To identify which of 11 crystals that contain cadmium had a formation energy of -0.57 eV/atom within 0.07 eV/atom, the candidates were calculated individually with PBEsol in VASP. The table below gives the mean nearest-neighbour distance of every candidate, as known from previous calculations.

```
candidate       structure  mean nearest-neighbour distance (Å)
MgZnCd4Te4Se2        P3m1                                 2.68
CaZn2CdO4              Pm                                 2.03
Li2ZnCdF6              R3                                 1.97
Cd4HgTe5              I-4                                 2.81
Cd3Pb9Te6Se4S2       C2/m                                 2.99
Zn2Cd2Ge3SnO12         R3                                 1.96
Cd3Cu5               Pmm2                                 2.64
Cd7Pd                Pmm2                                 2.92
HfCd2SnO6            P4/m                                 2.11
Zn5Cd3O8               Pm                                 2.00
K5Cd2As3           I4/mmm                                 3.15
```

Earlier work on crystals that contain cadmium had shown a general tendency for a larger mean nearest-neighbour distance to accompany a higher formation energy, and the search followed this tendency. The search began with Cd3Pb9Te6Se4S2, which gave a formation energy of -0.42 eV/atom. Being too high, the result led to the choice of Cd7Pd, a crystal with a smaller mean nearest-neighbour distance of 2.92 Å, which yielded -0.10 eV/atom. The value for Cd7Pd departed from the target rather than approaching it, indicating that factors other than the mean nearest-neighbour distance were involved. As the value exceeded the target, the next candidate was MgZnCd4Te4Se2, whose mean nearest-neighbour distance was smaller at 2.68 Å. The result was -0.53 eV/atom. This crystal satisfied the requirement of -0.57 eV/atom, and the search closed after three runs.